We want to know at which biaxial strain in the (10-10) plane the band gap of ZrGe2SnO6 (R3m) comes to 2.63 eV, allowing a deviation of 0.01 eV. Calculations with LAK in VASP give the answer. The set of allowed settings is limited to -1, 0, +1 and +2 %.

As a starting point, we take 0 %. The result is 2.68 eV. That is too high. To find out which way to move, a second run at +1 % is needed. It gives 2.63 eV. This is within the tolerance, so the search ends after two runs.